Aim: find which of 10 crystals of space group I4_1/amd reaches a lattice thermal conductivity at 300 K of 19.11 W/(m K), give or take 0.60 W/(m K). Method PET-OMat-S, program UPET, one crystal at a time.

The candidates with their known mean atomic mass:

```
candidate  mean atomic mass (u)
TiO2                       26.6
YVO4                       34.0
ScVO4                      26.6
HfSiO4                     45.1
Mg2NF                      20.4
BiVO4                      54.0
LiAlO2                     16.5
LiGaO2                     27.2
HfTiO4                     48.4
LaVO4                      42.3
```

In earlier results for crystals of space group I4_1/amd, mean atomic masses and lattice thermal conductivities at 300 K mostly move in opposite directions, a higher mean atomic mass with a lower lattice thermal conductivity at 300 K. That guides which candidate I try.

For ScVO4, the first candidate, the lattice thermal conductivity at 300 K is 2.87 W/(m K). Too low, so next a crystal with a lower mean atomic mass: LiAlO2, at 16.5 u. It gives 19.18 W/(m K). This is the crystal sought. Search finished after two runs.